We searched 14 single layers for a crystal whose ionisation energy equals 6.285 eV to within 0.100 eV, calculating one candidate at a time with HSE06 in the unnamed plane-wave code. Before the properties were calculated, each structure had been relaxed at the rVV10 level.

Previously calculated values of the band gap for the candidates are summarised below.

| candidate | band gap (eV) |
|---|---|
| BN | 5.7 |
| TiGaCl6 | 2.2 |
| PdPtTe4O10 | 1.6 |
| MnFeH4O4 | 1.7 |
| Sc2Ge2Se5 | 1.4 |
| MnCl3 | 2.0 |
| PbBr2 | 3.7 |
| In2SiS3 | 3.0 |
| HfTiGe2Te8 | 1.2 |
| CoCl2 | 4.2 |
| SnO | 3.4 |
| GeSnBi4S8 | 1.2 |
| GeSnSb4Se8 | 0.8 |
| Sc2TeSe2 | 1.9 |

Earlier results for single layers showed that those with a larger band gap mostly had a higher ionisation energy. This guided the choice of candidates.

Starting with MnFeH4O4, we obtained 2.800 eV.

The value was below the target. A crystal with a larger band gap, BN at 5.7 eV, was calculated next and yielded 6.618 eV.

The result was too high, so a crystal with a smaller band gap was chosen next: CoCl2, with a band gap of 4.2 eV. It gave 8.259 eV.

The result for CoCl2 moved away from the target, against the rule of thumb, so the band gap did not determine the outcome by itself. The search continued. Since the value exceeded the target, the next candidate had a smaller band gap. This was MnCl3 (2.0 eV), which gave 8.227 eV.

The next candidate, Sc2TeSe2, was chosen for its smaller band gap of 1.9 eV, because the previous value was too high. It gave 6.253 eV.

This crystal met the requirement, and the search ended after five runs.